Which biaxial strain in the (010) plane brings the band gap of Al2Ga2InP5 (Imm2) to 2.05 eV, give or take 0.03 eV? Runs with HSE06 in VASP settle it. Before these calculations, the crystal structures were relaxed with LDA. The available runs cover -3.6, -2.4, -1.2 and 0 % and nothing in between.

The first run, at 0 %, gives 2.19 eV. The search began at one boundary of the settings, where the value proved too high. Moving to the only side left, it tries -1.2 % and finds 2.06 eV. This lies close enough to the target to end the search.